**Which value of the share of P replaced by As brings Ga2InP3 (Cm) to the wanted band gap**

I wanted to find the share of P replaced by As at which Ga2InP3 (Cm) has a band gap of 1.1 eV (tolerance 0.1 eV), so I ran VASP with PBEsol at several settings. The settings available to me are 0, 16.7, 50 and 100 %, and nothing in between.

My first run, at 16.7 %, gave 0.8 eV. That is too low, and from one run I couldn't tell which way to go, so I tried 0 % next. It gave 1.1 eV. That falls within the tolerance, so I did not need further runs. It took two runs in all.